The study seeks the biaxial strain in the (100) plane at which Ga5In2As7 (Cm) has a mean nearest-neighbour distance of 2.4945 Å, within 0.0020 Å. We run PET-MAD-S 1.6 in UPET to find it. Runs are available at -2.4, -1.2, 0, +1.2 and +2.4 % and at no other setting.

At 0 %, the first calculation yields 2.4770 Å. The value so far is too low. Since stretching a crystal usually moves its atoms apart, the search moves to +2.4 %, which gives 2.4942 Å. The value is close enough to the target, so the search concludes after two runs.